Using SIESTA with LDA, the effective electron mass is calculated for one of 16 crystals that contain oxygen after another, until one comes within 0.020 mₑ of 0.506 mₑ. All calculations start from structures that had already been relaxed with PBEsol. The minimum direct gap of each candidate comes from earlier calculations and is collected in the following table.

```
candidate      structure  minimum direct gap (eV)
CsNbWO6             Imma                      2.9
K2NbSbO6            Pmm2                      1.3
SiO2              P3_121                      5.9
Ba2NbAlO6         P4/mmm                      0.7
Ba4NaBi3O         I4/mcm                      0.7
ScGa3O6               R3                      3.4
Sr2NbBiO6           I4/m                      2.1
Na2TaNbO6             Pm                      2.2
Ca2MgBi2H4O10        P-1                      1.4
AlGa2InO6             Cm                      2.2
ZrSnPb2O6           P4mm                      2.5
CdSnO3              C2/m                      0.7
Al2Ga2GeO8          C2/m                      2.9
HfSiO4              Fmmm                      4.5
AlIn3O6               R3                      1.8
ZrZnO3               R3c                      3.9
```

In earlier results for crystals that contain oxygen, the ones with a larger minimum direct gap mostly had a larger effective electron mass as well. This serves as a guide for the search. First up is ScGa3O6, with a result of 0.318 mₑ. Since the result is below the target, a crystal with a larger minimum direct gap comes next. HfSiO4, at 4.5 eV, gives 1.138 mₑ. Drawing a straight line through the two latest results, the target should lie near a minimum direct gap of 3.7 eV. The closest remaining candidate is ZrZnO3 (3.9 eV), which yields 0.500 mₑ. This is the crystal that was being looked for, so the search ends here.